## Tuning the mean nearest-neighbour distance of AlBN2 (P3m1) by biaxial strain in the (0001) plane

AlBN2 (P3m1): which biaxial strain in the (0001) plane gives a mean nearest-neighbour distance of 1.629 Å, to within 0.001 Å? Calculations with SCAN in VASP 6.6.1 should answer this. Only -2.4, -1.6, -0.8 and 0 % can be run, and nothing else is available.

Run 1, at 0 %, gives 1.638 Å.
The result is too high, and stretching a crystal usually moves its atoms apart. Moved to -1.6 % accordingly, which gives 1.629 Å.
This is close enough to 1.629 Å, so the search ends here, after two runs.